For LiNbO3 (R3c), the share of Nb replaced by Ta is varied until the lattice parameter c reaches 14.204 Å, within 0.010 Å. Each value comes from MACE-MPA-0 in MACE. Runs are only possible at the settings 0, 25, 50, 75 and 100 %.

A first run at 75 % yields 14.004 Å. The value is too low. With a single point the direction is unclear, so we try 50 %, which gives 14.069 Å.

This moves toward the target without reaching it. Going on to 0 % gives 14.204 Å. The result lies within the tolerance, and the search ends after three runs.